The task is to find a share of Mg replaced by Cd for MgO (rock salt). At that share of Mg replaced by Cd, the bulk modulus should be 154 GPa, within 1 GPa. Calculations with PBEsol in VASP answer this. The settings at which a calculation may be performed are restricted to 0, 25, 50, 75 and 100 %.

A first calculation at 50 % gives 151 GPa. The result falls short of the target. A second run is needed to find the direction. At 25 % the value is 155 GPa. The value is close enough to the target. No further runs are needed.